Problem: at which share of Si replaced by Ge does the lattice parameter c of Si5SnC6 (Cm) reach 5.54 Å, within 0.01 Å? We answer this with r2SCAN calculations in GPAW. Calculations are available only at the following settings: 0, 20, 60, 80 and 100 %.

The first run, at 60 %, gives 5.62 Å.

This is too high. With one point we cannot tell which way to go, so a second run is made at 0 %. It gives 5.49 Å.

A straight line through the last two runs reaches the target at about 23 %. The nearest available setting is 20 %, which gives 5.54 Å.

With this result inside the tolerance, the search ends after three runs.